Question: at which volume per atom does the pressure of Al (bcc) reach -6.5 GPa, within 0.8 GPa? Calculations with RPBE in VASP answer it. The set of possible settings is fixed. It consists of 15.2, 15.891, 16.116, 16.582, 17.964 and 19.346 Å³.

The first run is at 16.116 Å³. It gives 5.1 GPa.

Because a smaller volume means a higher pressure and the current value is too high, the next setting to try is 19.346 Å³. This yields -6.0 GPa. The tolerance is met. The search stops here.